Which of 13 crystals that contain titanium has a formation energy of -0.584 eV/atom, within 0.100 eV/atom? Formation energy is calculated for one candidate at a time with PBE in GPAW.

The table lists the volume per atom of every candidate, taken from earlier calculations.

```
candidate,structure,volume per atom (Å³)
Li2TiWO6,R3,10.914
TiAlMo2,P4/mmm,15.862
TiRuSi,Pnma,14.599
ZrTi2O6,C222,21.780
TiVO4,Cmmm,10.434
TiPdSi2,Pmn2_1,14.649
Hf2Ti3B2C3,Cm,11.776
TiGa3,I4/mmm,16.003
TiNbAl6,P4/mmm,15.989
TiAl2Mo,Pmmm,15.671
HfTiMn2O6,R3,11.705
Hf2TiNbO8,I-4m2,10.490
HfTi2O6,P-3m1,9.986
```

Among crystals that contain titanium, a larger volume per atom has mostly gone with a higher formation energy in earlier results, and the search uses this.

The first candidate is TiVO4. Its formation energy is -2.613 eV/atom. This is too low, so a crystal with a larger volume per atom is next: TiGa3, with 16.003 Å³. It gives -0.378 eV/atom. Fitting a straight line to the last two points gives a volume per atom of about 15.490 Å³. TiAl2Mo, at 15.671 Å³, is the nearest match left. It yields -0.297 eV/atom. For TiAl2Mo, the deviation from the target increased despite the trend in volume per atom. The rule of thumb does not hold in every case. Since the value is above the target, TiRuSi is chosen for its smaller volume per atom (14.599 Å³). Result: -0.793 eV/atom. A straight line through the last two results puts the target at a volume per atom of about 15.051 Å³. Of the candidates left, TiPdSi2 comes nearest, at 14.649 Å³, and it gives -0.506 eV/atom. Search complete: this crystal meets -0.584 eV/atom.